Among 12 crystals that contain gallium, we look for one whose band gap lies within 0.100 eV of 2.802 eV. The calculations use CP2K 2026.2 at the LDA level, one candidate at a time. Each candidate's volume per atom has already been calculated. The values are summarised in the table below.

| candidate | structure | volume per atom (Å³) |
|---|---|---|
| TiGa | P4/mmm | 14.7 |
| GaIn4P5 | Imm2 | 23.8 |
| GaIn2Te3 | C2/m | 27.2 |
| Sc2Al2GaN5 | R3m | 11.8 |
| Al4GaSb3P2 | R3m | 24.7 |
| GaIn4BAs6 | Cm | 24.0 |
| Al4GaAsP4 | R3m | 20.4 |
| AlGaIn2SbAs3 | Cm | 26.3 |
| AlGa2InAsP3 | Cm | 21.6 |
| ScGaS3 | P3m1 | 20.1 |
| ScGa2InO6 | R3 | 10.7 |
| GaIn2Bi2P | I-4m2 | 30.4 |

Among crystals that contain gallium, a larger volume per atom has mostly gone with a smaller band gap in earlier results. The search uses this to decide which candidate to try.

1. First, Sc2Al2GaN5 is calculated, giving 2.685 eV.
2. As the value falls short of the target, a crystal with a smaller volume per atom is chosen next. This is ScGa2InO6, at 10.7 Å³, and the result is 2.840 eV.

This crystal meets the target of 2.802 eV, which concludes the search after two runs.